## Finding the biaxial strain in the (001) plane that gives TiO2 (C2/m) the wanted minimum direct gap

The question here is at which biaxial strain in the (001) plane the minimum direct gap of TiO2 (C2/m) reaches 3.086 eV, within 0.020 eV. We answer it with PBEsol calculations in VASP. Only a fixed set of settings is available for runs, namely -3, -2, -1 and 0 %.

The first run, at 0 %, gives 2.959 eV. The first run already used the setting at one end of the range, and the result came out too low. That leaves only the settings on one side, so the next run uses -2 %, which gives 3.118 eV.

Since the target falls between -2 % and 0 %, the next run is at -1 %, in between. The result is 3.036 eV. No setting hits the target here. -2 % and -1 % sit next to each other and their results bracket 3.086 eV, yet both miss the tolerance. The nearest one is -2 %, at 3.118 eV, and interpolating linearly between them puts the target at roughly -1.6 %.